Which of 10 films with (110) faces has an ionisation energy of 4.8 eV, within 0.1 eV? The ionisation energy is calculated with WC in PySCF 2.15.1, one candidate at a time. The crystal structures were relaxed beforehand with PBE.

From earlier calculations, the band gap is known for each candidate. The values are:

| candidate | crystal structure | film | band gap (eV) |
|---|---|---|---|
| Zn3TeSe2(110) | – | 12 Å, Te at the surface | 1.294 |
| BN(110) | zinc blende | 6.4 Å | 2.146 |
| Li2S(110) | antifluorite | 4.0 Å | 3.603 |
| InP(110) | – | 13 Å, P at the surface | 0.946 |
| CsKSnCl6(110) | F-43m | 11.2 Å | 2.558 |
| In3SbP2(110) | – | 13 Å, Sb at the surface | 0.319 |
| PbTe(110) | rock salt | 9.3 Å | 0.920 |
| InAs(110) | zinc blende | 13.1 Å | 0.448 |
| ZnSe(110) | – | 12 Å, Se at the surface | 1.577 |
| Zn3Se2S(110) | – | 12 Å, S at the surface | 1.507 |

For films with (110) faces, earlier results link a larger band gap to a higher ionisation energy in most cases. Candidates are chosen with this in mind.

The first candidate is Li2S(110). Its ionisation energy comes out as 5.3 eV. Above target, so the next candidate is CsKSnCl6(110), with a smaller band gap of 2.558 eV. It gives 7.2 eV. Contrary to the rule of thumb, CsKSnCl6(110) lies further from the target. Factors other than the band gap play a part. The search goes on. Since the value is above the target, the search moves to a smaller band gap. In3SbP2(110), at 0.319 eV, yields 4.3 eV. A straight line through the two latest results gives a band gap of about 0.705 eV. PbTe(110) comes nearest with 0.920 eV, and its result is 4.8 eV. The crystal meets the criterion, so no further candidate is needed. Total: four runs.